This section searches 14 crystals that contain strontium for a longitudinal speed of sound of 4.68 km/s ± 0.20 km/s. Calculations use PET-OMat-S in UPET 0.3.1, one candidate at a time. Each candidate is listed with its known mean atomic mass.

| candidate | mean atomic mass (u) |
|---|---|
| BaSr3Pb4 (Cm) | 153.62 |
| Sr3CdFe2O6 (C2/m) | 48.58 |
| SrCoF6 (R-3m) | 32.57 |
| BaSrZr2O6 (Fm-3m) | 50.34 |
| SrRhGe3 (I4mm) | 81.68 |
| SrMnPb2 (I4/mmm) | 139.24 |
| SrLaPd4Ge4 (P4/mmm) | 94.27 |
| Sr2Mg3CdBi2Sb2 (Cm) | 102.20 |
| SrZnGaPt (R3m) | 104.45 |
| SrTiBePb2 (P4/nmm) | 111.78 |
| SrSi2 (I4_1/amd) | 47.93 |
| Sr2CrFeSe6 (Fm-3m) | 75.69 |
| Sr2MnFeO6 (Fm-3m) | 38.20 |
| Sr3PCl3 (Pm-3m) | 57.17 |

For crystals that contain strontium, earlier results indicate that the longitudinal speed of sound is mostly lower where the mean atomic mass is higher. Candidates are selected accordingly.

The first candidate is SrTiBePb2. Its longitudinal speed of sound is 3.26 km/s. Below target. A candidate with a lower mean atomic mass is taken: Sr2CrFeSe6, mean atomic mass = 75.69 u, giving 3.10 km/s. For Sr2CrFeSe6, the deviation from the target increased despite the trend in mean atomic mass. The rule of thumb does not hold in every case. Since the value is below the target, Sr2MnFeO6 is chosen for its lower mean atomic mass (38.20 u). Result: 6.56 km/s. Linear estimate from the last two results: mean atomic mass ≈ 58.57 u. Nearest remaining candidate: Sr3PCl3 (57.17 u), result 4.61 km/s. The crystal sought has been found, after four runs.